### Matching a required elastic constant C12 within crystals with the wurtzite structure

Which of 11 crystals with the wurtzite structure has an elastic constant C12 of 50.41 GPa, to within 7.00 GPa? Each candidate is calculated in turn with CHGNet 0.3.0 in the chgnet package. The candidates and their volume per atom, taken from earlier calculations, are shown below.

```
candidate  volume per atom (Å³)
ZnO                        12.4
AlAs                       23.6
AlP                        20.9
ZnSe                       23.7
AlN                        10.6
ZnS                        20.3
MgS                        23.1
WN                         11.9
InN                        16.1
GaN                        11.7
AlSb                       30.0
```

In earlier results for crystals with the wurtzite structure, those with a larger volume per atom have mostly had a lower elastic constant C12. This trend, which holds for crystals with the wurtzite structure, is used to guide the choice.

1. Starting with WN, the result is 231.12 GPa.
2. The value is above the target. The next candidate has a larger volume per atom: AlSb, at 30.0 Å³, which gives 37.54 GPa.
3. The value is below the target. The next candidate has a smaller volume per atom: ZnSe, at 23.7 Å³, which gives 40.15 GPa.
4. Since this lies below the target, the next candidate is MgS, with a smaller volume per atom of 23.1 Å³. It gives 37.03 GPa.
5. Against expectation, the value for MgS is further from the target, so the volume per atom is only part of the picture. As the result is too low, the search moves to a smaller volume per atom, choosing ZnS (20.3 Å³). This gives 48.64 GPa.

This is the crystal that matches 50.41 GPa, so the search finishes here.